The question is at which share of P replaced by C the lattice parameter c of MoP (WC type) comes to 2.918 Å, within 0.020 Å. It was answered by calculations with LDA using SIESTA. Calculations can be performed only at the following settings: 0, 33.3, 66.7 and 100 %.

The search was begun at 33.3 %, where 3.035 Å was obtained. The result exceeds the target. Since one run cannot indicate the direction, a further run was made at 100 %, which yielded 2.795 Å. A linear estimate from the last two runs places the target near 66 %. The run was made at 66.7 %, the closest setting available, and gave 2.918 Å. The target of 2.918 Å was thus met within the tolerance, and no further runs were made.

The calculations described above are collected in the table that follows, in the order in which they were made.

```
share replaced (%)  c (Å)
33.3                3.035
100                 2.795
66.7                2.918
```